The aim is to find the pressure at which CuAgCl2 (P3m1) has a volume per atom of 21.885 Å³, to within 0.200 Å³. Calculations use GFN1-xTB in tblite. The choice of setting is limited to 0, 2, 4 and 6 GPa.

The first run, at 0 GPa, gives 23.695 Å³. The value so far is too high. Since pressure lowers the volume per atom, the next setting is 4 GPa. It gives 21.891 Å³. This value is within the tolerance of the target. The search took two runs in total.